## Dependence of the density of SiGe2Pb (Pmm2) on strain along [100] under uniaxial stress

Calculations with PBE in VASP are used to find the strain along [100] under uniaxial stress at which SiGe2Pb (Pmm2) attains a density of 5.741 g/cm³, to within 0.009 g/cm³. Runs can be carried out at 0, +1.5, +3 and +4.5 %, and at no other setting.

The opening run is made at +1.5 % and gives 5.765 g/cm³. The value obtained so far is too high. Since stretching a crystal usually lowers its density, the next run uses +3 %, which gives 5.722 g/cm³. No setting in the available range achieves the target of 5.741 g/cm³ within the tolerance. The results for +1.5 % and +3 %, which are neighbours, lie on either side of it. The nearer of the two is +3 %, at 5.722 g/cm³, and a straight line through both results crosses the target at approximately +2.3 %.